Goal: find the biaxial strain in the (110) plane at which the density of CdCu2SiTe4 (I-42m) reaches 5.54 g/cm³, within 0.02 g/cm³. Calculated with PET-OMat-S in UPET. Settings are limited to -2.4, -1.2, 0, +1.2 and +2.4 %. Other values cannot be run.

First run at 0 %: 5.63 g/cm³.

So far the value is too high. We know that stretching a crystal usually lowers its density. That points to +2.4 %, which gives 5.47 g/cm³.

By a straight line through the last two points, the target lies at about +1.3 %. The run at +1.2 %, the closest setting available, gives 5.55 g/cm³.

Close enough to 5.54 g/cm³. Search done after three runs.